This search covers 10 crystals of space group P4/mmm that contain oxygen. The target bulk modulus is 137.77 GPa, with a tolerance of 6.00 GPa. One candidate at a time is calculated with PET-OMAD-S, using UPET 0.3.1.

The following table lists the mean nearest-neighbour distance of the candidates. Each value is taken from earlier calculations.

| candidate | mean nearest-neighbour distance (Å) |
|---|---|
| LuBi2IO4 | 2.4101 |
| LuBi2BrO4 | 2.3864 |
| Sr2ScTaO6 | 2.1256 |
| SrAgO2 | 2.2317 |
| CaCdO2 | 2.3551 |
| Mg3ZnO4 | 2.1044 |
| WMoO6 | 1.8979 |
| Sr2ScNbO6 | 2.1280 |
| ReWO6 | 1.8754 |
| Sr2ScVO6 | 2.0671 |

Among crystals of space group P4/mmm that contain oxygen, a larger mean nearest-neighbour distance mostly goes with a lower bulk modulus. Earlier results show this. We use it to choose the next candidate. The first candidate is WMoO6. Its bulk modulus comes out at 226.31 GPa. This is above the target. A larger mean nearest-neighbour distance should help. Sr2ScNbO6 has a mean nearest-neighbour distance of 2.1280 Å, and its result is 152.95 GPa. Since the result is too high, the next candidate has a larger mean nearest-neighbour distance. It is SrAgO2, whose mean nearest-neighbour distance is 2.2317 Å. The calculation gives 98.99 GPa. The guiding rule and the results so far point to a mean nearest-neighbour distance between 2.1280 Å and 2.2317 Å. Among the untried candidates, none falls in this interval. The search therefore ends here. Of all the results, Sr2ScNbO6's value of 152.95 GPa came closest.